Thickness of a film with (100) faces as a handle on the mean nearest-neighbour distance of MgMnGe (P4/nmm)

We look for the thickness of a film with (100) faces at which MgMnGe (P4/nmm) has a mean nearest-neighbour distance of 2.541 Å, within 0.001 Å, using PBE in GPAW 26.7.0. Keep in mind that runs can be done only at 3.9, 5.8, 7.8 and 9.7 Å.

Starting at 5.8 Å, we get 2.556 Å. This is too high, and one run does not tell us which way to go. A second run at 9.7 Å gives 2.566 Å. Wrong direction, so we switch to the other side and run at 3.9 Å, obtaining 2.541 Å. That is close enough to the target of 2.541 Å, and the search stops.